This search looks for the pressure at which the mean nearest-neighbour distance of Si3Ge (R3m) comes to 2.339 Å, within 0.002 Å, using PBEsol in VASP 6.6.1. Our setup supports runs at 0, 1, 2, 3 and 4 GPa only.

The first run, at 0 GPa, gives 2.363 Å. The current result is too high, and pressure usually brings the atoms closer together. The next run therefore uses 1 GPa and yields 2.354 Å. A straight line through the last two runs reaches the target at about 2.7 GPa. The nearest available setting is 3 GPa, which gives 2.338 Å. After three runs, the setting 3 GPa gives 2.338 Å and so meets the target.